This section searches 15 crystals that contain zirconium for a formation energy of -3.6265 eV/atom within 0.1000 eV/atom, calculating one candidate after another with vdW-DF-cx in SIESTA.

The mean nearest-neighbour distance of each candidate is known from earlier calculations and is listed below.

\begin{tabular}{lrr}
\hline
candidate & structure & mean nearest-neighbour distance (Å) \\
\hline
ZrSi & zinc blende & 2.6146 \\
ZrSiC2 & R3m & 1.9871 \\
ZrTiN & Pmn2\_1 & 2.1375 \\
ZrHf2TiC2N2 & P3m1 & 2.2482 \\
ZrHfO4 & I4\_1/a & 2.0672 \\
ZrSi & Cmmm & 2.7454 \\
ZrTi3N4Cl4 & Cmm2 & 2.1638 \\
Zr2TiTa2Se10 & P3m1 & 2.6345 \\
ZrHfO4 & Cmmm & 2.0884 \\
Zr10AlCd6Sn & P-31m & 2.8951 \\
ZrHfPb2O6 & I4mm & 2.1496 \\
Zr3Al2W3C4 & P3m1 & 2.2905 \\
ZrCl4 & P2/c & 2.3930 \\
Zr10AlSi6Sn & P-31m & 2.7642 \\
ZrTiPb2O6 & I4mm & 2.0757 \\
\hline
\end{tabular}

For crystals that contain zirconium, earlier results indicate that the formation energy is mostly higher where the mean nearest-neighbour distance is larger. The search uses this as a guide.

Starting with Zr2TiTa2Se10, the calculated formation energy is -1.1055 eV/atom. Too high. Next: ZrHfO4 (I4_1/a), with a smaller mean nearest-neighbour distance (2.0672 Å). Result: -3.7130 eV/atom. This is the crystal sought. The search is complete after two runs.